We look for a crystal among 10 crystals of space group R3m whose density is 6.401 g/cm³, to within 0.200 g/cm³. Candidates are calculated one by one with PBEsol in VASP. The mean atomic mass of each candidate is already known and is listed below.

```
candidate     mean atomic mass (u)
GaIn6As7                     91.65
Ga5As2P3                     59.14
Na2Cd3Se3S                   72.46
ScInCd3O6                    53.91
Zn2Be3Cd2Se7                 66.82
CoNi2Ru                      69.35
Na2Li2TeO                    33.91
BiSb7                       132.66
In5Sb3As2                   108.92
CaMgSO                       28.11
```

Earlier results for crystals of space group R3m show that those with a higher mean atomic mass mostly have a higher density. This guides the choice of the next candidate. The search begins with GaIn6As7, and the result is 5.542 g/cm³. Too low. Moving to a higher mean atomic mass, the search takes In5Sb3As2, at 108.92 u, which returns 5.646 g/cm³. The value lies below the target. The next candidate, BiSb7, has a higher mean atomic mass of 132.66 u and yields 7.176 g/cm³. No candidate was found. Going by the results collected and the rule used to choose candidates, a crystal that meets the target would have a mean atomic mass between 108.92 u and 132.66 u. None of the candidates still untried falls there. The best result, 5.646 g/cm³, belongs to In5Sb3As2.